**Screening crystals that contain cadmium for one particular band gap**

Here are 10 crystals that contain cadmium. We want one whose band gap comes to 3.183 eV, within 0.070 eV. Candidates are calculated one after another with r2SCAN+rVV10 in VASP. The atomic positions and cells come from an earlier relaxation with PBEsol.

Before any calculation, the mean atomic mass of every candidate is at hand:

```json
[
  {"candidate": "Cd2HgS3 (I-4m2)", "mean atomic mass (u)": 87},
  {"candidate": "Zn4CdAu2Pt (R-3m)", "mean atomic mass (u)": 120},
  {"candidate": "KCdSb (P6_3mc)", "mean atomic mass (u)": 91},
  {"candidate": "Cd4HgS5 (R3m)", "mean atomic mass (u)": 81},
  {"candidate": "CaCd2SbP (P3m1)", "mean atomic mass (u)": 84},
  {"candidate": "Cd2SiGeN4 (P2_1)", "mean atomic mass (u)": 48},
  {"candidate": "Cd3Te2Se (P-3m1)", "mean atomic mass (u)": 112},
  {"candidate": "Zn4CdAu2Pd (R-3m)", "mean atomic mass (u)": 109},
  {"candidate": "SrCd2As2 (P-3m1)", "mean atomic mass (u)": 92},
  {"candidate": "Mg2CdS3 (Cmc2_1)", "mean atomic mass (u)": 43}
]
```

The choice of candidates draws on a trend seen in crystals that contain cadmium. There, a higher mean atomic mass mostly goes with a smaller band gap. We start with KCdSb. The calculation gives 0.319 eV. The result falls short. We turn to a crystal with a lower mean atomic mass: Mg2CdS3, at 43 u. Its result is 3.197 eV. The result falls within the tolerance. This is the crystal the search set out to find.